# A screen of crystals of space group P3m1 for a given elastic constant C13

This record asks which of 11 crystals of space group P3m1 has an elastic constant C13 of 128 GPa, to within 4 GPa. The elastic constant C13 is calculated for one candidate at a time with PET-OMAD-S in UPET.

For each candidate, the formation energy is already known from earlier calculations and is given here.

```
candidate     formation energy (eV/atom)
MgHgS2                            −0.800
Al3Ga3Sb2As4                      −0.257
Nb2Si4Ge3C3                        0.179
GaB2SbN2                           0.059
Ti2WMoSe2S2                       −0.761
Ti5NbAl2C4                        −0.814
AgAuI2                            −0.139
Ge11Sn                             0.025
ZrNbCN                            −1.195
GeSn2Pb4C                          0.624
Ge5C7                              0.731
```

For crystals of space group P3m1, earlier results link a higher formation energy to a lower elastic constant C13 in most cases, so candidates were chosen with this in mind. A first calculation for Ge11Sn returns 29 GPa. Too low. Moving to a lower formation energy, the search takes ZrNbCN, at −1.195 eV/atom, which returns 129 GPa. As this is close enough to the target of 128 GPa, no further crystals were examined.